### A worked search: matching a target elastic constant C12 among crystals with the half-Heusler structure

Here we search 8 crystals with the half-Heusler structure for one with an elastic constant C12 of 136.57 GPa, with a tolerance of 3.00 GPa. Each step is an HSE06 calculation in the unnamed code for a single candidate. Here is the mean nearest-neighbour distance for each candidate, as found in earlier calculations.

```json
[
  {"candidate": "PtRhSi", "mean nearest-neighbour distance (Å)": 2.424},
  {"candidate": "ZrNiGe", "mean nearest-neighbour distance (Å)": 2.530},
  {"candidate": "InNiSn", "mean nearest-neighbour distance (Å)": 2.667},
  {"candidate": "TiPtGe", "mean nearest-neighbour distance (Å)": 2.568},
  {"candidate": "TiNiGe", "mean nearest-neighbour distance (Å)": 2.427},
  {"candidate": "InAuSn", "mean nearest-neighbour distance (Å)": 2.878},
  {"candidate": "InCuSn", "mean nearest-neighbour distance (Å)": 2.768},
  {"candidate": "CoPtSi", "mean nearest-neighbour distance (Å)": 2.357}
]
```

A useful pattern from earlier results: among crystals with the half-Heusler structure, a larger mean nearest-neighbour distance mostly comes with a lower elastic constant C12. We will use this as a guide.

We start with InNiSn. The calculation gives 60.50 GPa. Since the value falls short, we look for a smaller mean nearest-neighbour distance. CoPtSi has 2.357 Å, and its result is 134.67 GPa. This crystal matches the target closely enough, and the search is complete.